This entry finds the shear strain between [1-100] and [11-20] at which the mean nearest-neighbour distance of TiCr3Al2C2 (P3m1) reaches 2.1307 Å, within 0.0008 Å. Calculations with PET-OMAD-S in UPET supply each value. Runs are possible at 0, +1.12, +2.25 and +3.38 % only.

The search begins at +3.38 %, which yields 2.1286 Å. The first result, from a setting at the end of the range, lies below the target. The remaining settings all lie on one side, and the search picks +2.25 % from them. This run returns 2.1324 Å. The search ends without a match. The results for +2.25 % and +3.38 %, two adjacent settings, enclose 2.1307 Å but both miss the tolerance. Of the two, +2.25 % comes closest with 2.1324 Å. Interpolating linearly between them gives an estimate of about +2.8 %.